The target is a mean nearest-neighbour distance of 1.494 Å for Si2CN4 (Aea2), within 0.001 Å, and the setting to be found is the biaxial strain in the (001) plane. All runs use PBE in VASP 6.6.1. The available settings are limited to -2, -1, 0, +1 and +2 %, and no runs are possible between or beyond them.

The first run, at 0 %, gives 1.500 Å. So far the result is too high. It is known that stretching a crystal usually moves its atoms apart, and this points to -2 % as the next setting. That run gives 1.491 Å. Drawing a straight line through the last two results gives about -1.3 % for the target. The closest setting that can be run is -1 %. It gives 1.494 Å. With this result inside the tolerance, the search for 1.494 Å is complete after three runs.